In search of the right biaxial strain in the (001) plane: the electron mean free path at 300 K of LaS (rock salt)

My question here is simple: what biaxial strain in the (001) plane brings the electron mean free path at 300 K of LaS (rock salt) to 7.0 nm, give or take 0.1 nm? To find out, I ran PBEsol calculations in the unnamed plane-wave code. Only the following settings could be computed: 0, +1, +2 and +3 %.

I started at 0 % and got 8.1 nm.

At the edge of the available range, the first setting gives a value above the target. The search is thus restricted to one side. Setting +1 % is tried next and yields 7.9 nm.

Right direction, not far enough. The next run, at +3 %, gives 7.0 nm.

Since this is within the tolerance, there was no need for another run.